One candidate at a time, PBE calculations in VASP give the formation energy of 10 crystals of space group P6_3mc that contain nitrogen, until one reaches 0.45 eV/atom within 0.06 eV/atom.

Previous calculations supply the following values of mean nearest-neighbour distance:

| candidate | mean nearest-neighbour distance (Å) |
|---|---|
| Al3GaPN3 | 1.984 |
| Ti2AlN3 | 1.945 |
| AgSnN | 2.374 |
| GaAl3N4 | 1.910 |
| LiRuN | 2.076 |
| GaIn3N4 | 2.049 |
| Ti2Cr2AlN3 | 2.133 |
| AlNO4 | 1.413 |
| AgGeN | 2.251 |
| ScGa2N3 | 1.994 |

Earlier results for crystals of space group P6_3mc that contain nitrogen show that those with a larger mean nearest-neighbour distance mostly have a higher formation energy. This guides the choice among the candidates. We begin with Al3GaPN3. Its formation energy comes out as -0.86 eV/atom. The result is below the target. We turn to AgGeN, whose mean nearest-neighbour distance is larger at 2.251 Å, and obtain 0.30 eV/atom. Based on a straight line through the last two values, the target lies at a mean nearest-neighbour distance of approximately 2.286 Å. The closest candidate not yet calculated is AgSnN, at 2.374 Å, and its result is 0.44 eV/atom. Its value matches the target of 0.45 eV/atom within the tolerance, so this is the crystal the search looked for.